Density of Hf5SnN6 (C2/m) as a function of biaxial strain in the (010) plane

This section describes a search for the biaxial strain in the (010) plane that brings the density of Hf5SnN6 (C2/m) to 12.46 g/cm³, within a tolerance of 0.04 g/cm³. All runs used PBEsol in VASP 6.6.1. Runs could be performed only at -2.4, -1.2, 0, +1.2 and +2.4 %.

The search begins at 0 %, with a result of 12.64 g/cm³.

At this point the value is too high. It is known that stretching a crystal usually lowers its density. Following this, we chose +2.4 %, which gives 12.25 g/cm³.

The linear estimate based on the last two runs is about +1.1 %. At +1.2 %, the nearest setting available, the result is 12.44 g/cm³.

The result falls within the tolerance, which completes the search after three runs.